**Finding the pressure at which InI (Cmcm) reaches a given minimum direct gap**

Problem: find the pressure for which the minimum direct gap of InI (Cmcm) equals 0.6 eV within a tolerance of 0.1 eV. Calculations use LDA (VWN) in FLEUR. The geometries used here come from an earlier relaxation with r2SCAN. Consider only 0, 1.5, 3 and 6 GPa, since runs at any other setting are not possible here.

The first run, at 3 GPa, gives 0.8 eV. Too high. To learn which way to move, a second run follows at 6 GPa, giving 0.6 eV. The value is accepted. In total, two runs were made.